For W2Mo2Se5S3 (Pm), we look for the biaxial strain in the (001) plane at which the effective hole mass comes to 1.00 mₑ, allowing 0.01 mₑ either way. We use GFN1-xTB in tblite for each calculation. For this question, the runs are limited to -1.2, 0, +1.2 and +2.4 %. Other settings cannot be computed here.

The calculation at 0 % comes first and gives 1.07 mₑ.
This value is above the target. With only one run, we cannot yet tell which direction helps, so we try -1.2 % next and get 1.15 mₑ.
If we draw a straight line through the last two results, it hits the target at about +1.1 %. We run the nearest available setting, +1.2 %, and get 1.00 mₑ.
That is close enough to the target of 1.00 mₑ, so the search stops here after three runs.